Which of 11 crystals of space group R3m has a longitudinal speed of sound of 3.3 km/s, within 0.1 km/s? The longitudinal speed of sound is determined for one candidate at a time with UPET 0.3.1 using PET-OMat-S. For all candidates the mean atomic mass is available in advance, as the following table shows.

| candidate | mean atomic mass (u) |
|---|---|
| ZrHf3CN3 | 85.1 |
| InAuTeSe | 129.6 |
| HfTaSiC | 99.9 |
| Zn3CdHgS5 | 66.9 |
| Cd8Te3Se4S | 101.9 |
| Mg5Hg2TeS6 | 60.2 |
| CdPb4Te4S | 148.4 |
| MnCo3Ni | 58.1 |
| B5Sb3As2 | 56.9 |
| Al3Ga2As2P3 | 46.3 |
| Zn5SeS4 | 53.4 |

For crystals of space group R3m, earlier results show that the mean atomic mass and the longitudinal speed of sound mostly move in opposite directions, with a higher mean atomic mass usually coinciding with a lower longitudinal speed of sound, and the search made use of this. Beginning with Zn3CdHgS5, one obtains a longitudinal speed of sound of 4.3 km/s. As the result exceeds the target, the search turns to a crystal with a higher mean atomic mass, namely ZrHf3CN3 (85.1 u), and obtains 6.1 km/s. That ZrHf3CN3 moves the result away from the target shows the limits of the rule of thumb, since the mean atomic mass is not all that counts. Because the last value is too high, InAuTeSe is chosen next for its higher mean atomic mass of 129.6 u, yielding 2.7 km/s. Too low a result leads next to Cd8Te3Se4S, whose mean atomic mass of 101.9 u is lower, and the calculation gives 3.3 km/s. This value matches the target of 3.3 km/s within the tolerance, so this crystal is the one sought.